**Strain along [100] under uniaxial stress required for a given mean nearest-neighbour distance of OsSb2 (Pnnm)**

At which strain along [100] under uniaxial stress does the mean nearest-neighbour distance of OsSb2 (Pnnm) come to 2.659 Å, within 0.001 Å? Calculations with PET-OMat-S, performed in UPET, are used to answer this. Only the following settings can be evaluated: -2, -1, 0, +1 and +2 %.

The search begins at 0 %, which gives 2.653 Å. With the result too low, the next setting is chosen on the side indicated by physics: stretching a crystal usually moves its atoms apart. The run at +2 % returns 2.659 Å. This is within the tolerance of the target, and the search ends.